There are 8 crystals of space group R-3m that contain oxygen to choose from, and the target is an elastic constant C12 of 33.17 GPa, within 5.00 GPa. Each candidate gets its own SevenNet-0+D3(BJ) calculation in SevenNet 0.13.0. For every candidate, the formation energy is known from previous calculations:

| candidate | formation energy (eV/atom) |
|---|---|
| Y4Zr3HfO14 | -3.55 |
| TiSiO4 | -2.82 |
| RbKSn2O3 | -1.54 |
| Cs2CdTe2O6 | -1.42 |
| Zr3Hf2O10 | -3.47 |
| SnSiO4 | -1.85 |
| Cs2CdS2O6 | -1.65 |
| Y4HfSi3O14 | -3.31 |

For crystals of space group R-3m that contain oxygen, earlier calculations suggest that the elastic constant C12 is mostly lower when the formation energy is higher. The choice of candidates follows that trend. First up is TiSiO4, with a result of 84.34 GPa. Above the target, then. Next in line is SnSiO4, chosen for its higher formation energy of -1.85 eV/atom, and it gives 70.38 GPa. Too high, then. Next is RbKSn2O3, whose formation energy of -1.54 eV/atom is higher, and it yields 20.62 GPa. By a linear estimate from the last two results, the target lies near a formation energy of -1.62 eV/atom. The closest remaining candidate is Cs2CdS2O6, at -1.65 eV/atom, which yields 36.57 GPa. This is the crystal the search was looking for, found after four runs.